CHGNet 0.3.0 calculations in the chgnet package are used to identify, among 11 crystals of space group R3, a crystal whose density equals 7.136 g/cm³ within 0.080 g/cm³. One candidate is calculated at a time. Known values of the mean atomic mass are given for all candidates in the following table.

| candidate | mean atomic mass (u) |
|---|---|
| InNi2SbO6 | 45 |
| InFe2BiO6 | 53 |
| Mn2InBiO6 | 53 |
| La2TiBiO6 | 63 |
| InNi2AsO6 | 40 |
| InNi2PO6 | 36 |
| Si7Ge | 34 |
| AlFe2BiO6 | 44 |
| Ti2AgSbO6 | 42 |
| Ti2FeRuO6 | 35 |
| Sc2FeRuO6 | 34 |

The choice of candidates is guided by earlier results for crystals of space group R3, in which those with a higher mean atomic mass mostly show a higher density.

1. For InNi2AsO6, chosen as the starting candidate, the density is found to be 6.235 g/cm³.
2. A higher mean atomic mass is sought next because the value is too low, and InNi2SbO6, with a mean atomic mass of 45 u, gives 6.510 g/cm³.
3. As the result is too low, InFe2BiO6 is calculated next, its mean atomic mass of 53 u being higher. It yields 7.172 g/cm³.

With this value, the target of 7.136 g/cm³ is reached, and this crystal was taken as the answer after three runs.